I looked for a band gap of 1.37 eV, within 0.10 eV, among 16 crystals of space group P-43m. Each candidate was calculated in turn, using LDA in FLEUR. The structures were relaxed first, with PBE. These calculations used them as they were. Here are the candidates with their known mean atomic masses:

```
candidate  mean atomic mass (u)
Zn3CdO4                      47
In4As3N                      87
SnC7                         25
In4AsP3                      78
Sn5C3                        79
NbCu3S4                      51
GaB3P4                       28
Cd3HgTe4                    131
AlIn3Sb4                    107
CdHg3Te4                    153
MgZn3O4                      36
AlIn3N4                      53
Mg3ZnO4                      25
Al3InN4                      31
Si5Ge3                       45
Ge5C3                        50
```

For crystals of space group P-43m, earlier results show a clear trend. A higher mean atomic mass usually means a smaller band gap. So I picked candidates with that in mind.

I started with Ge5C3, which gave 0.00 eV. That is too low, so I picked a crystal with a lower mean atomic mass: SnC7, at 25 u. It gave 1.40 eV. That matches 1.37 eV within the tolerance. This is the one. It took two runs.